**Finding the biaxial strain in the (100) plane that gives NbAs (I4_1md) a chosen strain normal to the plane**

At what biaxial strain in the (100) plane is the strain normal to the plane of NbAs (I4_1md) equal to −1.2 %, within 0.2 %? PBEsol calculations in the unnamed code give the answer. Runs are possible only at the following settings: -2.4, -1.2, +1.2 and +2.4 %.

The first run, at −1.2 %, gives 1.2 %.

The current value is too high. It is known that a crystal that is stretched in a plane usually gets thinner across it. This points to +1.2 %, and the run there gives −1.2 %.

That result is close enough to −1.2 %. The search stops after two runs.